Calculations with PBE in VASP 6.6.1 are used to find the share of Mo replaced by Ta at which the density of Mo (bcc) comes to 16.250 g/cm³, allowing a deviation of 0.300 g/cm³. The available settings are restricted to 0, 25, 50, 75 and 100 %, and no intermediate values can be computed.

The first run, at 0 %, gives 10.076 g/cm³. A value that is too low at the extreme setting used first confines the search to one side. Accordingly, the next run is made at 25 % and gives 11.929 g/cm³.

Drawing a straight line through the two most recent results, one expects the target at roughly 83 %. At 75 %, the nearest setting to this, the value is 15.115 g/cm³. According to a straight line through the last two points, the target lies at about 93 %. Of the available settings, 100 % is nearest. It yields 16.424 g/cm³. This result agrees with the target of 16.250 g/cm³ within the tolerance, and the search ends after four runs.